# Progress report: biaxial strain in the (0001) plane and the mean nearest-neighbour distance of Ti2Cr2AlN3 (P6_3mc)

For Ti2Cr2AlN3 (P6_3mc), I want to know at which biaxial strain in the (0001) plane the mean nearest-neighbour distance equals 2.092 Å to within 0.001 Å. I run MACE with MACE-MPA-0 at a series of settings to find out. Runs are possible only at -4.5, -3, -1.5 and 0 %, so the answer has to come from these settings.

I started at 0 %, which gives 2.100 Å. The value so far was too high. Since stretching a crystal usually moves its atoms apart, I moved to -1.5 %, on the side this points to, and obtained 2.092 Å. This is within the tolerance, so I stopped the search after two runs.